**Determination of the share of Sn replaced by Fe required for a target lattice parameter a in Sn (diamond)**

The lattice parameter a of Sn (diamond) was calculated with the unnamed plane-wave code at the HSE06 level for several values of the share of Sn replaced by Fe, until a value of 6.527 Å was reached within 0.005 Å. Only the settings 0, 3.12, 6.25 and 12.5 % could be sampled in the calculations.

The search was started at 0 %, where 6.556 Å was found. The first run sat at the edge of the available settings and exceeded the target. The search therefore moved inward to 6.25 %, where the result was 6.503 Å. The target is reached at about 3.4 % according to a straight line through the last two results. At 3.12 %, the closest available setting, 6.527 Å was found. The deviation from the target of 6.527 Å is smaller than the tolerance, and the search was stopped at this point.